Finding a crystal with a chosen minimum direct gap among crystals of space group P-4m2

Out of 9 crystals of space group P-4m2, the goal is one with a minimum direct gap of 2.6 eV, within 0.1 eV. Candidates are calculated one after another with HSE06 in VASP 6.6.1. Before these calculations, the structures had been relaxed with a different method, PBE. The mean atomic mass is already known for every candidate, as listed below.

```
candidate  mean atomic mass (u)
Zn2TeS                    72.60
Al2SbAs                   62.66
GeSnC14                   22.47
Ca2PbP2                   69.86
GaInAs2                   83.60
Al4Sb3As                  68.52
GeSiC2                    31.18
ScTaO4                    48.32
Mg2TeS                    52.07
```

What helps in picking candidates is that, for crystals of space group P-4m2, earlier results mostly pair a higher mean atomic mass with a smaller minimum direct gap.

1. For ScTaO4, the first one tried, the minimum direct gap is 4.3 eV.
2. Too high. A higher mean atomic mass should help, so Zn2TeS is next, with a mean atomic mass of 72.60 u, and it gives 1.8 eV.
3. The linear estimate through the last two runs is a mean atomic mass near 64.83 u. The best match left is Al2SbAs, with 62.66 u, giving 1.4 eV.
4. So Al2SbAs didn't follow the trend. Its result is further off, and the mean atomic mass is evidently not all that counts. We are below the target, so I chose Mg2TeS, which has a lower mean atomic mass (52.07 u). The calculation gives 2.6 eV.

So this crystal is the one, found after four runs.